The search looks for the strain along the line at right angles to a shortest lattice vector under uniaxial stress that brings the electron affinity of GaS (single layer) to 3.937 eV within 0.030 eV, using PBE calculations in VASP 6.6.1. Each run must use one of the following settings: 0, +1.5, +3 and +6 %.

The search starts at 0 % with a result of 3.818 eV. The first run used an end of the available range and gave a value below the target. Only settings on one side remain, so +3 % is run next. It gives 4.057 eV.

Drawing a straight line through the last two runs puts the target at about +1.5 %. The run at +1.5 %, nearest to it, gives 3.932 eV. This meets the target 3.937 eV within the tolerance. The search ends here, after three runs.